The aim here is to find the biaxial strain in the (0001) plane at which MgI2 (CdI2 type) has a mean nearest-neighbour distance of 2.926 Å, within 0.002 Å. The calculations use r2SCAN+D3(BJ) in VASP. The available runs cover -1.6, -0.8, 0, +0.8 and +1.6 %, and nothing in between or beyond.

At 0 %, the first result is 2.917 Å.

The value so far is too low. Since stretching a crystal usually moves its atoms apart, the next setting to try is +0.8 %, which gives 2.927 Å. That meets the target: at +0.8 % the value is 2.927 Å, after two runs.